**Exercise: finding a target formation energy among crystals that contain tin**

Using VASP 6.6.1 with PBE+U, we calculate the formation energy of 8 crystals that contain tin, one at a time, looking for a value of −1.714 eV/atom within 0.070 eV/atom. We already know the mean atomic mass of all the candidates. The values are listed below.

```
candidate           mean atomic mass (u)
Rb2Fe3SnF12 (R-3m)                 38.06
CrSnBiO5 (C2/m)                    57.46
Mn4Sn4O13 (F-43m)                  42.98
CsCrSn3O8 (Cm)                     51.46
Gd2Co3Sn5 (Ibam)                  108.48
EuV6Sn6 (P6/mmm)                   89.99
ZrCr4Sn5O15 (Cmm2)                 45.31
VSnBiO5 (P-1)                      57.33
```

In earlier results for crystals that contain tin, crystals with a higher mean atomic mass have usually had a higher formation energy. The search makes use of this trend.

First, Rb2Fe3SnF12 is calculated, giving a formation energy of −2.786 eV/atom. Since the value is too low, we try CrSnBiO5, whose mean atomic mass is higher at 57.46 u. The result is −1.673 eV/atom. That is within the tolerance, so the search ends here after two runs.